This page records a search for the pressure at which the density of states near the Fermi level of Na (bcc) comes to 0.401 states/eV per atom, with a tolerance of 0.005 states/eV per atom. All runs use r2SCAN in the unnamed plane-wave code. We can run calculations at 0, 2, 4 and 8 GPa and at no other settings.

We start at 0 GPa, which gives 0.443 states/eV per atom. With the first run at the end of the available range and its result too high, the search can only move one way. Next is 2 GPa, which gives 0.401 states/eV per atom. That is within the tolerance, and the search is complete.